**Crystals of space group I-4m2 that contain arsenic screened for a target minimum direct gap**

We look for a crystal with a minimum direct gap of 0.39 eV, within 0.05 eV, among 11 crystals of space group I-4m2 that contain arsenic. Candidates are calculated one at a time with LDA, using VASP.

The table below lists the mean nearest-neighbour distance of every candidate, taken from earlier calculations.

```
candidate   mean nearest-neighbour distance (Å)
Al2InSb2As                               2.5955
Ga3AsP2                                  2.3571
LuScAs2O8                                1.7764
Al3As2P                                  2.4058
Ga3As2P                                  2.3887
Al3AsP2                                  2.3765
Al5SbAs2P2                               2.4267
In3AsP2                                  2.5455
Al2GaAs3                                 2.4391
RbMg2AsSe                                2.6423
Ga5SbAs2P2                               2.4084
```

For crystals of space group I-4m2 that contain arsenic, earlier results indicate that the minimum direct gap is mostly smaller where the mean nearest-neighbour distance is larger. The choice of candidates follows this trend. First, Ga5SbAs2P2 is calculated, giving 0.48 eV. That is too high. A candidate with a larger mean nearest-neighbour distance is needed, so Al5SbAs2P2 (2.4267 Å) comes next and gives 1.01 eV. Contrary to the rule of thumb, Al5SbAs2P2 moved the result further from the target. This shows that the mean nearest-neighbour distance is not all that matters. We continue. Since the value is too high, the next choice is Al2InSb2As, with a larger mean nearest-neighbour distance of 2.5955 Å. The result is 0.37 eV. This is the crystal the search was looking for.